At what pressure does the band gap of CaTi2O5 (Pmmn) come to 2.600 eV within 0.060 eV? I determined this with PBE calculations in GPAW. The available runs cover 0, 5, 10 and 15 GPa and nothing in between.

My first calculation is at 0 GPa. It gives 3.045 eV.

My first run used a setting at one end of the available range, and the value came out too high. That left only the settings on one side. I ran 10 GPa next, and it gave 2.576 eV.

That meets the target: at 10 GPa the value is 2.576 eV, reached after two runs.